## Which pressure gives Y2GaInO6 (P-6m2) the wanted band gap

The band gap of Y2GaInO6 (P-6m2) is to be brought to 2.513 eV (tolerance 0.009 eV) by varying the pressure. Each run uses LDA in SIESTA. Available settings for the runs: 0, 1.5, 3 and 6 GPa. No other values can be run.

Initial setting 0 GPa. Result: 2.327 eV.

The starting setting was the end of the available range, and its value was too low. The search can move in one direction only. Next: 3 GPa, giving 2.422 eV.

A straight line through the last two runs reaches the target at about 5.9 GPa. Nearest available setting 6 GPa: 2.514 eV.

The target was 2.513 eV, and this result is within tolerance. Done.